Finding a crystal with a given effective hole mass among crystals that contain silicon

One candidate at a time, the effective hole mass is calculated with PBE in GPAW until one of 9 crystals that contain silicon gives 0.58 mₑ within 0.10 mₑ. The crystal structures were relaxed beforehand with PBEsol.

Minimum direct gap of each candidate, from earlier calculations:

```
candidate         minimum direct gap (eV)
ZrSi2GeO8 (Pm)                       1.62
SiSn3C4 (P-43m)                      1.77
ZrSi4C5 (I-4)                        2.00
ZnSiN2 (R3m)                         0.74
Mg4SiGeO8 (P3m1)                     4.05
TiSi4C5 (P3m1)                       1.57
HfSiSnO6 (P1)                        3.44
Y2SiGeO7 (Cm)                        4.62
Hf2SiGeO8 (Cmm2)                     2.66
```

For crystals that contain silicon, minimum direct gap and effective hole mass have mostly risen together in earlier results: a larger minimum direct gap, a larger effective hole mass. Candidates are picked accordingly.

For Hf2SiGeO8, calculated first, the result is 2.16 mₑ.

The result is too high. The next candidate is ZnSiN2, with a smaller minimum direct gap of 0.74 eV. It gives 0.59 mₑ.

That matches the target within tolerance. The search ends with this crystal.